Identification of a crystal with a given maximum zone-centre phonon frequency without LO shift among crystals that contain niobium

The aim was to identify, among 13 crystals that contain niobium, a crystal whose maximum zone-centre phonon frequency without LO shift equals 330.6 cm⁻¹ to within 7.0 cm⁻¹. Calculations at the PBE+D3(BJ) level were run with the unnamed plane-wave code for one candidate at a time. The table below gives the volume per atom of each candidate, as obtained in earlier calculations.

| candidate | volume per atom (Å³) |
|---|---|
| NbWTeS3 (P3m1) | 19.233 |
| NbMoTe2Se2 (P-6m2) | 22.433 |
| YNbSe4 (P-6m2) | 23.873 |
| NbSeS (P6_3mc) | 20.110 |
| NbBiSe4 (P-6m2) | 24.059 |
| NbCl5 (P2_1/c) | 29.616 |
| ScNbSe4 (P-6m2) | 22.260 |
| NbSnS4 (P-3m1) | 20.390 |
| ScNbTe4 (P-6m2) | 27.003 |
| ScNbS4 (P-6m2) | 19.323 |
| NbWSeS3 (P3m1) | 18.610 |
| NbSbS4 (P2/m) | 21.409 |
| NbS2 (CdI2 type) | 18.296 |

Earlier results for crystals that contain niobium show that those with a larger volume per atom mostly have a lower maximum zone-centre phonon frequency without LO shift. This is used to guide the choice of candidates.

The calculations began with NbWSeS3, whose maximum zone-centre phonon frequency without LO shift came out as 410.1 cm⁻¹. A result above the target was obtained, so NbMoTe2Se2 was selected, having a larger volume per atom of 22.433 Å³. The calculation gave 330.6 cm⁻¹. The value of 330.6 cm⁻¹ for NbMoTe2Se2 satisfies the target of 330.6 cm⁻¹. This concluded the search after two runs.